Target: a band gap of 4.442 eV for Ga3AlN4 (Cm), with a tolerance of 0.008 eV. The setting to vary is the shear strain between [001] and [010], and the calculations use PBE0@PBE in GPAW. The crystal structures had been relaxed with LDA before these calculations. The settings available for the runs are 0, +1.5, +3 and +4.5 %, and no others.

We start at 0 % and get 4.588 eV. The value from the first run, made at the extreme setting, is too high. With only one direction left, we take +3 % next. The result is 4.496 eV.

Following a straight line through the two latest results, the target should lie near +4.8 %. The run at +4.5 %, the nearest setting, gives 4.437 eV. The result matches the target within the tolerance, so we stop here.

All runs so far are collected in the following table, in chronological order.

```
strain (%),band gap (eV)
0,4.588
3,4.496
4.5,4.437
```